Search among films that contain phosphorus for a target ionisation energy

Target: an ionisation energy of 5.95 eV, within 0.03 eV. Candidates: 11 films that contain phosphorus. Each is calculated in turn with optB86b-vdW in VASP 6.6.1. Before these calculations, all structures were relaxed with PBEsol. Earlier calculations give the band gap for every candidate. The table lists them.

| candidate | crystal structure | film | band gap (eV) |
|---|---|---|---|
| Zn7Al7P5S7N2(11-20) | – | 13 Å, N at the surface | 1.7 |
| CaCuP(11-20) | P6_3/mmc | 8.0 Å | 0.7 |
| Al3AsP2(100) | – | 8 Å, As at the surface | 1.3 |
| ZnAlPS(11-20) | – | 13 Å, P at the surface | 1.8 |
| Zn7Al7Sb2P5S7(11-20) | – | 13 Å, Sb at the surface | 1.5 |
| InP(110) | zinc blende | 12.5 Å | 1.1 |
| Zn7Al7As2P5S7(11-20) | – | 13 Å, As at the surface | 1.8 |
| AlTlAsP(11-20) | P3m1 | 6.2 Å | 0.5 |
| Al6SbAsP4(100) | – | 8 Å, Sb at the surface | 1.2 |
| Al6AsP4N(100) | – | 8 Å, N at the surface | 1.3 |
| AlP(11-20) | wurtzite | 9.7 Å | 1.9 |

Among films that contain phosphorus, a larger band gap mostly goes with a higher ionisation energy. Earlier results show this. The search uses it as a guide. The first calculation is for CaCuP(11-20). The result is 3.81 eV. Since the value is too low, AlP(11-20) follows. Its band gap of 1.9 eV is larger. The calculation gives 5.93 eV. The tolerance is met. This crystal is the result of the search.